## Screening crystals that contain aluminium by band gap

Task: pick out, from 15 crystals that contain aluminium, one with a band gap of 2.505 eV (within 0.300 eV). The band gap comes from r2SCAN+D3(BJ)-ATM runs in the unnamed plane-wave code, one crystal per run. Earlier calculations give the volume per atom of each candidate. They are listed below.

```
candidate    structure  volume per atom (Å³)
Al2Ga3InN6       P-4m2                  11.6
AlGaPN            P3m1                  15.4
Al5InN6           P31m                  11.1
Al3InBAs5          R3m                  21.9
AlInCdO4           R3m                  12.1
Al2GaAs3          P3m1                  22.6
TiAl2             Cmmm                  15.5
LiAlO2            R-3m                   7.9
Al2Ga2InAs5       Imm2                  23.6
CaAlNO          Pmc2_1                  13.2
Ti6AlSiC4        P-6m2                  12.2
Al3GaP2N2         P3m1                  15.1
Al2GaIn2Sb5        R3m                  31.2
Ba2TaAlO6        Fm-3m                  12.6
MgAl2O4         spinel                   9.4
```

Among crystals that contain aluminium, a larger volume per atom mostly goes with a smaller band gap. We use this to choose the next candidate. We begin with Al3GaP2N2. It gives 0.000 eV. Too low. The next candidate should have a smaller volume per atom. We take LiAlO2 (7.9 Å³), which gives 7.571 eV. A straight line through the last two results puts the target at a volume per atom of about 12.7 Å³. Of the candidates left, Ba2TaAlO6 comes nearest, at 12.6 Å³, and it gave 4.147 eV. That is too high. So we pick a crystal with a larger volume per atom: CaAlNO, whose volume per atom is 13.2 Å³. It gives 2.326 eV. This is the crystal we were looking for.